# Density of B2PN (Cmm2) and the pressure required for a given value

This entry determines, by calculations with GFN1-xTB in tblite, the pressure that brings the density of B2PN (Cmm2) to 2.267 g/cm³ within 0.010 g/cm³. Runs can be performed only at 0, 1, 2, 3 and 4 GPa.

A first run at 0 GPa gives 2.170 g/cm³.

The last value was too low, and pressure raises the density. Accordingly, 2 GPa is tried next and yields 2.335 g/cm³.

Drawing a straight line through the two latest results gives roughly 1.2 GPa. The run is made at 1 GPa, the nearest available, and returns 2.264 g/cm³.

That result lies within the tolerance, and the search is complete.

Table of runs, in order of execution:

```
pressure (GPa)  density (g/cm³)
0                         2.170
2                         2.335
1                         2.264
```